This section describes a search for the strain along [0001] under uniaxial stress that brings the volume per atom of In8AsP7 (R3) to 23.858 Å³, within a tolerance of 0.020 Å³. All runs used PET-MAD-S 1.6 in UPET. The setting can take only the values -3.6, -2.4, -1.2 and 0 %, and no other values were available for the calculations.

At -3.6 %, the first calculation yields 23.612 Å³.

At this point the value is too low. It is known that stretching a crystal usually gives it more volume. Following this, we chose -1.2 %, which gives 23.870 Å³. The result falls within the tolerance, which completes the search after two runs.